**Finding the biaxial strain in the (001) plane that gives Sn2Bi2O7 (Fd-3m) a target band gap**

Runs with PBEsol in VASP are used to find the biaxial strain in the (001) plane at which the band gap of Sn2Bi2O7 (Fd-3m) equals 2.566 eV within 0.020 eV. Calculations are available only at the following settings: 0, +1.5, +3 and +4.5 %.

The search begins at 0 %, with a result of 2.639 eV. Starting at an extreme setting gave a value above the target. The remaining candidates therefore all lie on one side, and +3 % is tried next. The result is 2.467 eV. The linear estimate from the last two runs is about +1.3 %. We take +1.5 %, the nearest setting available, and obtain 2.565 eV. This lies within the tolerance of the target, so the search ends after three runs.

The runs described above are gathered here, with the earliest first.

| strain (%) | band gap (eV) |
|---|---|
| 0 | 2.639 |
| 3 | 2.467 |
| 1.5 | 2.565 |